Among 13 crystals of four elements, one with a Young's modulus of 48.35 GPa (tolerance 2.00 GPa) is sought. Each candidate is calculated in turn at the Stillinger-Weber level in LAMMPS.

Values of mean nearest-neighbour distance for each candidate, from earlier calculations, are listed below.

```
candidate           mean nearest-neighbour distance (Å)
Zn3CdHg2S6 (P1)                                   2.394
Zn5CdTe2S4 (Cm)                                   2.429
CdHg3Te2Se2 (Pm)                                  2.675
ZnCd3SeS3 (Ima2)                                  2.456
ZnCd4TeS4 (I-4m2)                                 2.510
Zn2CdTe2S (Cm)                                    2.498
Zn3HgTe3Se (R3m)                                  2.613
Cd3TeSeS (Imm2)                                   2.619
Cd4TeSe2S (Pmm2)                                  2.619
Zn2Cd4Se3S3 (Pm)                                  2.472
Zn3Cd2Te2Se3 (R3m)                                2.545
ZnCdHgTe3 (P3m1)                                  2.715
Cd7Te5SeS (Cm)                                    2.687
```

The selection uses a trend from earlier results for crystals of four elements: where the mean nearest-neighbour distance is larger, the Young's modulus is mostly lower.

1. Cd4TeSe2S is calculated first and gives 72.20 GPa.
2. Too high. Moving to a larger mean nearest-neighbour distance, the next run is ZnCdHgTe3 (mean nearest-neighbour distance 2.715 Å), with a result of 48.30 GPa.

With this result the target of 48.35 GPa is met. This is the crystal sought.